### Finding the pressure at which Al2AsP (P3m1) reaches a target change in volume per atom

To find the pressure that gives Al2AsP (P3m1) a change in volume per atom of -0.718 % (within 0.100 %), I ran a series of GFN1-xTB calculations in tblite. Of all the settings one might want, only 0.5, 1, 1.5 and 2 GPa can actually be computed.

I started at 1 GPa, which gives -1.394 %. Since the result is too low and a single run cannot tell the direction, I checked 2 GPa as well. The result there is -2.686 %.

A straight line through the last two runs reaches the target at about 0.48 GPa. The nearest available setting is 0.5 GPa, which gives -0.727 %. That counts as a match for the target, and the search is finished after three runs.